Finding a chosen ionisation energy among films that contain tellurium

The aim is to find, among 15 films that contain tellurium, a crystal whose ionisation energy is 5.17 eV, to within 0.04 eV. Candidates are calculated one after the other using PBE in PySCF. The structures used here come from an earlier relaxation with PBEsol. The band gap of each candidate comes from earlier calculations and is collected in the following table.

| candidate | crystal structure | film | band gap (eV) |
|---|---|---|---|
| IrSbTe(100) | Pca2_1 | 6.4 Å | 0.452 |
| Cd2TeS(11-20) | P3m1 | 8.7 Å | 1.641 |
| Cd3Te2Se(10-10) | – | 12 Å, Se at the surface | 1.287 |
| CdHg2Te2S(010) | – | 14 Å, S at the surface | 0.282 |
| CdHgTeS(11-20) | – | 8 Å, Te at the surface | 1.589 |
| Sb4Te3Se3(110) | P-1 | 7.0 Å | 0.669 |
| Sn3Te2Se(10-10) | P-3m1 | 7.6 Å | 0.373 |
| KInTe2(101) | I4/mcm | 11.1 Å | 1.235 |
| BiSbTe(11-20) | P3m1 | 6.6 Å | 0.316 |
| CdTe(110) | zinc blende | 11.6 Å | 1.422 |
| Ge2SnTe3(010) | Cm | 6.4 Å | 0.469 |
| LaSbTe(100) | – | 9 Å, Te at the surface | 0.151 |
| BaTe3(100) | P-42_1m | 7.9 Å | 1.076 |
| Cd3Te2S(10-10) | – | 12 Å, S at the surface | 1.147 |
| CdHg2Te3(010) | – | 14 Å, Te at the surface | 0.813 |

For films that contain tellurium, earlier results point to a simple pattern: the band gap and the ionisation energy tend to rise together. A larger band gap mostly means a higher ionisation energy, and the choice follows from that.

1. Starting with Cd2TeS(11-20), the calculation gives 5.54 eV.
2. Too high. Moving to a smaller band gap, the next choice is KInTe2(101) (1.235 eV), which yields 4.44 eV.
3. A linear estimate based on the last two results gives a band gap of about 1.504 eV. Since CdTe(110) is nearest among those left, at 1.422 eV, it is calculated next and gives 5.19 eV.

That matches 5.17 eV within the tolerance, so this crystal is the one sought, found after three runs.